We search 9 point defects in crystals that contain tungsten for a defect formation energy of 3.49 eV, allowing 0.10 eV either way. One candidate at a time, the defect formation energy is calculated with PBE+D3(BJ) in GPAW.

For each candidate, the outward shift of the neighbours is already known from earlier calculations. The values are collected in the following table.

| candidate | crystal structure | defect | mean outward shift of neighbours (Å) |
|---|---|---|---|
| NbWMo2S8 | P3m1 | Mo vacancy (site 1 of 2), cell of 35 atoms | 0.1 |
| WSeS | P-3m1 | S vacancy, cell of 23 atoms | 0.0 |
| WMo3Se2S6 | Cm | S vacancy (site 3 of 6), cell of 23 atoms | 0.0 |
| NbWSe2S2 | P3m1 | Se vacancy (next to 3 W), cell of 23 atoms | −0.1 |
| WMoSeS3 | P3m1 | W vacancy (site 1 of 2), cell of 35 atoms | 0.0 |
| WMoSe2S2 | P-6m2 | S vacancy, −1.5% biaxial strain in the (0001) plane, cell of 23 atoms | 0.0 |
| NbWSe4 | P-6m2 | Nb vacancy, cell of 23 atoms | 0.0 |
| W3MoSe7S | P3m1 | Se vacancy (site 7 of 7), cell of 35 atoms | −0.1 |
| WMo3Se5S3 | P3m1 | S-on-Se antisite (site 5 of 5), cell of 36 atoms | 0.0 |

Earlier results show that, for point defects in crystals that contain tungsten, the defect formation energy is mostly higher where the outward shift of the neighbours is larger. This is the rule we use to pick candidates.

Our first calculation is for the S vacancy in WSeS, with a result of 3.70 eV.

We are too high, which points to a crystal with a smaller outward shift of the neighbours. With −0.1 Å, the Se vacancy in NbWSe2S2 fits, and it gives 3.40 eV.

That makes this crystal the one we wanted, and the search is done.